**Pressure required for a given change in volume per atom of NiPd2PtSi4 (Pm)**

The pressure is sought at which NiPd2PtSi4 (Pm) has a change in volume per atom of -3.07 %, with a tolerance of 0.10 %. Calculations with PBEsol in VASP 6.6.1 decide the question. Calculations are available only at the following settings: 1.5, 3, 4.5 and 6 GPa.

The first run, at 3 GPa, gives -1.60 %. This is too high. A single run does not show the direction of change, so a second run is made at 4.5 GPa, giving -2.35 %. Assuming a straight line through the last two results, the target lies near 5.9 GPa. The run is made at the closest available setting, 6 GPa, and gives -3.06 %. At 6 GPa, with -3.06 %, the target of -3.07 % is met after three runs.